## Setting the band gap of CuAgC4N6 (Amm2) through the biaxial strain in the (001) plane

The band gap of CuAgC4N6 (Amm2) is to be brought to 3.698 eV, within 0.004 eV. The required biaxial strain in the (001) plane is found by runs with HSE06, done in VASP. A separate method, r2SCAN, was used earlier to relax the structures. No settings other than -1, 0, +1 and +2 % can be used for the runs.

The search is started at -1 %. The result is 3.746 eV. Too high a value was returned by the first run. That run had been made at an extreme setting. For this reason the remaining candidates all lie on one side, and 0 % is taken next. The result is 3.733 eV. The target is placed at about +2.7 % by a straight line through the last two runs. The run at +2 %, the nearest setting, gives 3.659 eV. A straight line through the last two runs reaches the target at about +0.9 %. The nearest available setting is +1 %. It gives 3.699 eV. This is within the tolerance, and the search ends.

The runs are collected in the table below. They are given in the order in which they were carried out.

```
strain (%),band gap (eV)
-1,3.746
0,3.733
2,3.659
1,3.699
```